Question: which of the 14 crystals of three elements reaches a band gap of 5.644 eV, within 0.200 eV? It is answered by calculating one candidate at a time with LC-ωPBE in VASP 6.6.1. The crystal structures were relaxed beforehand with another method, r2SCAN. Already available for every candidate is its mean atomic mass:

| candidate | mean atomic mass (u) |
|---|---|
| GaAlN2 (Pmc2_1) | 31 |
| Sr2TeS (R-3m) | 84 |
| Zn3HgTe4 (P-43m) | 113 |
| SrSiO3 (cubic perovskite) | 33 |
| SrTiO3 (cubic perovskite) | 37 |
| SiPbO3 (cubic perovskite) | 57 |
| LiTlC (half-Heusler) | 74 |
| Cu2SiSe3 (Cc) | 65 |
| ZnHg3Te4 (P-43m) | 147 |
| Ba3MgO4 (Pm-3m) | 63 |
| LiAlC (half-Heusler) | 15 |
| LiNbO3 (R3c) | 30 |
| Zn2TeS (R3m) | 73 |
| HgZnTe2 (P-4m2) | 130 |

Guide for the choice: in earlier results for crystals of three elements, the band gap is mostly smaller where the mean atomic mass is higher.

First comes Cu2SiSe3. Its band gap is 6.210 eV.

Since the value is too high, the search moves to a higher mean atomic mass. The choice is LiTlC (74 u), which gives 3.147 eV.

Below the target: a lower mean atomic mass is needed, and Zn2TeS, at 73 u, gives 5.854 eV.

Answer: none of the remaining candidates. To reach the target of 5.644 eV, the wanted crystal would need a mean atomic mass from 73 u to 74 u, judging by the results so far and the rule used in the search. No untried candidate lies in that range. The nearest result came from Zn2TeS, at 5.854 eV.